The aim is the biaxial strain in the (11-20) plane at which the volume per atom of TaNbC (P3m1) comes to 14.396 Å³, within 0.050 Å³. The runs use SevenNet-l3i5 in SevenNet 0.13.0. The accessible settings are limited to -3, -1.5, 0, +1.5 and +3 %.

Starting at +3 %, the value is 14.686 Å³.

It is known that stretching a crystal usually gives it more volume. The value so far is too high, so the search continues with 0 %, which yields 14.190 Å³.

By a linear estimate the target lies at about +1.2 %. The run at +1.5 %, the nearest setting, gives 14.430 Å³.

This matches the target within the tolerance. The search ends here, after three runs.